The task is to find the biaxial strain in the (001) plane at which MgCl2 (rutile) has an in-plane stress of −1.7 GPa, to within 0.2 GPa. The calculations use SCAN in VASP. Our choice is restricted to -2, -1, +1 and +2 %, because these are the only settings at which a run can be done.

We start at −1 % and obtain −0.8 GPa.

So far the result is too high. We know that more stretching needs more tensile stress, and this tells us which side to move to. The next setting is −2 %, and it gives −1.7 GPa.

Since this lies within the tolerance, we stop here.